Screening single layers that contain selenium by electron affinity

Of 10 single layers that contain selenium, I want the one whose electron affinity is 3.788 eV, within 0.070 eV. Calculations with r2SCAN in VASP 6.6.1 are done for one candidate at a time. All structures had first been relaxed using PBEsol.

Earlier calculations already give the band gap for every candidate. These values are collected in the following table.

| candidate | band gap (eV) |
|---|---|
| VSeS | 0.489 |
| Bi6Sb2Se11S | 1.028 |
| Zr2Se3S | 1.171 |
| MoSe2 | 1.687 |
| Ti2Se3S | 0.675 |
| HfSn3Se8 | 0.572 |
| Hf2Se3S | 0.876 |
| SnPbSe2 | 1.167 |
| Ge3Se2S4 | 0.281 |
| Zr3HfSe6S2 | 0.731 |

For single layers that contain selenium, earlier results suggest that a larger band gap mostly goes with a smaller electron affinity, and the choice of candidates follows this.

Starting with HfSn3Se8, the electron affinity is 5.725 eV.

Since the value is too high, a larger band gap is needed. MoSe2 has 1.687 eV and gives 3.817 eV.

This is the crystal that was looked for, so the search ends here.